# Search among crystals of four elements for a wanted net spin moment per atom

This search went through 12 crystals of four elements to find one with a net spin moment per atom of 1.5 μB, within 0.1 μB, with the net spin moment per atom obtained for each candidate in turn from r2SCAN calculations in VASP. Before these calculations, the structures were relaxed with PBEsol. For each candidate, the density of states near the Fermi level was available from previous calculations. These values are listed here.

| candidate | structure | DOS within 0.2 eV of the Fermi level (states/eV per atom) |
|---|---|---|
| MnCoTeSe | P3m1 | 0.4 |
| SmFeNiSn2 | I-4m2 | 1.3 |
| Rb2OsBr3Cl3 | Fmm2 | 0.3 |
| MnCoPdPt | P4mm | 0.6 |
| ZnCu2SnO4 | P-3m1 | 0.4 |
| Mn3GaCo3Pb | P4mm | 0.7 |
| La2MnFeO6 | R-3 | 0.2 |
| Hf2Nb2CrN5 | I4/mmm | 0.4 |
| GaCuSn2O6 | Pmm2 | 0.1 |
| MnFeCo2Pt4 | Pmm2 | 0.5 |
| La2NiSiO6 | P4/mmm | 0.1 |
| TaCo2Ru2Mo | Imm2 | 1.0 |

For crystals of four elements, earlier results had shown that the density of states near the Fermi level and the net spin moment per atom mostly rose together, with a higher density of states near the Fermi level giving a larger net spin moment per atom. We relied on this when choosing.

The calculation for the first candidate, Mn3GaCo3Pb, gave 1.8 μB. With the result too high, we chose MnCoPdPt, whose density of states near the Fermi level of 0.6 states/eV per atom was lower. Its calculation gave 1.7 μB. The result was above the target, and we moved to a lower density of states near the Fermi level with MnFeCo2Pt4 (0.5 states/eV per atom), which gave 1.5 μB. With this result close enough to 1.5 μB, the search among the crystals was complete.